Using UPET with PET-OMat-S, we determined which biaxial strain in the (001) plane brings the mean nearest-neighbour distance of SrTiO3 (cubic perovskite) to 2.143 Å, allowing a deviation of 0.001 Å. Runs are available at 0, +1, +2 and +3 % and at no other settings.

Starting at 0 %, we obtain 2.135 Å. Given that stretching a crystal usually moves its atoms apart, and that the value found so far is too low, the search continues at +1 %. The result there is 2.139 Å. The last two values, joined by a straight line, point to about +2.0 %. Since +2 % is the closest available setting, it was used next and gives 2.143 Å. This lies within the tolerance, and the search ends here.

The following table gives every run mentioned above, in the sequence in which the runs were carried out.

```
strain (%)  mean nearest-neighbour distance (Å)
0                                         2.135
1                                         2.139
2                                         2.143
```